## ZrTa3Si4 (Pmm2): setting the volume per atom by varying the pressure

At which pressure does the volume per atom of ZrTa3Si4 (Pmm2) come to 15.458 Å³, within 0.020 Å³? This was determined from PBEsol calculations in VASP 6.6.1. Runs can only be performed at the following settings: 0, 1.5, 4.5 and 6 GPa.

At 0 GPa, a value of 16.145 Å³ is obtained.
The value so far is too high. Since pressure lowers the volume per atom, the next run uses 4.5 GPa, which gives 15.506 Å³.
The change was in the right direction but too small, so the next run was made further on, at 6 GPa. This gives 15.382 Å³.
No available setting reaches the target of 15.458 Å³ within tolerance. It is bracketed by the neighbouring settings 4.5 GPa and 6 GPa, of which 4.5 GPa is closer, with 15.506 Å³. From a straight line between the two results, the target would be met at about 5.1 GPa.